Among 13 crystals that contain zinc, one with an effective electron mass of 0.332 mₑ, within 0.009 mₑ, is to be found. Candidates are calculated one at a time with PBE+D3 in SIESTA. The geometries used here come from an earlier relaxation with PBEsol.

Earlier calculations give the following values of minimum direct gap for the candidates.

| candidate | minimum direct gap (eV) |
|---|---|
| Li2ZnGeO4 (C2/m) | 2.9 |
| ZnHgSnS4 (I-4) | 1.5 |
| MgZn2Cd2Te5 (Imm2) | 1.3 |
| MgZnHg2S4 (P3m1) | 0.5 |
| ZnCdSi2O6 (Cm) | 1.4 |
| Mg5ZnO6 (C2/m) | 3.8 |
| MgZn3HgS5 (R3m) | 1.2 |
| Mg2ZnCdO4 (P-4m2) | 1.5 |
| MgZn2CdO4 (P3m1) | 0.6 |
| Zn5SeS4 (R3m) | 2.0 |
| MgZn4S5 (R3m) | 2.6 |
| Zn4TeSeS2 (P3m1) | 0.7 |
| ZnSiO3 (Cm) | 1.1 |

Among crystals that contain zinc, a larger minimum direct gap has mostly gone with a larger effective electron mass in earlier results. The choice is guided by this.

1. First candidate: MgZn4S5. Result: 0.192 mₑ.
2. The result is too low, so a crystal with a larger minimum direct gap is taken next: Mg5ZnO6, with 3.8 eV. It gives 0.328 mₑ.

This crystal matches the target, so the search is stopped. Total: two runs.